Se (C2/m): determination of the pressure required for a specified change in volume per atom

We require the pressure that brings the change in volume per atom of Se (C2/m) to -19.4 % (tolerance 0.7 %). Runs were made with the unnamed plane-wave code at the rVV10 level. Calculations can only be run at the following settings: 1, 2, 3 and 4 GPa.

Starting at 2 GPa, the value obtained is -9.3 %. That is too high. To establish the direction, a second run at 4 GPa was made, giving -19.1 %. The result is within tolerance of the target of -19.4 %, and the search closes here.